### Matching a given density of states near the Fermi level among crystals that contain tungsten

Among 13 crystals that contain tungsten, the one with a density of states near the Fermi level of 0.84 states/eV per atom, within 0.04 states/eV per atom, is sought. Candidates are calculated one after another with r2SCAN, using VASP.

The candidates and their mean nearest-neighbour distances, taken from earlier calculations, are as follows.

| candidate | mean nearest-neighbour distance (Å) |
|---|---|
| RbWO3 (cubic perovskite) | 2.1540 |
| Ta2WSi4Ge (Pmm2) | 2.6129 |
| TaVWN3 (Amm2) | 2.1515 |
| Rb2WI6 (Fm-3m) | 3.0302 |
| TiWN2 (P-6m2) | 2.1446 |
| HfWSiC (R3m) | 2.2901 |
| Ti2AlW (P4_2/mmc) | 2.5595 |
| TiAl3Co3W (R-3m) | 2.6153 |
| V3W2MoSi3 (I4mm) | 2.6093 |
| Ti3Ir2W3 (Pmm2) | 2.5487 |
| ZrTaW (Imma) | 2.8635 |
| Ni4W (I4/m) | 2.5097 |
| Ta2NbRu4W (P4mm) | 2.6980 |

Previous results for crystals that contain tungsten show mean nearest-neighbour distance and density of states near the Fermi level rising together in most cases, those with a larger mean nearest-neighbour distance having a higher density of states near the Fermi level. This was used to direct the search. Starting with ZrTaW, the calculated value is 1.16 states/eV per atom. This result is too high, so a crystal with a smaller mean nearest-neighbour distance is taken next: TiAl3Co3W, with 2.6153 Å. It gives 0.66 states/eV per atom. A linear estimate from the last two results places the target near a mean nearest-neighbour distance of 2.7047 Å. The closest remaining candidate is Ta2NbRu4W (2.6980 Å), which gives 0.85 states/eV per atom. This crystal is therefore the one sought.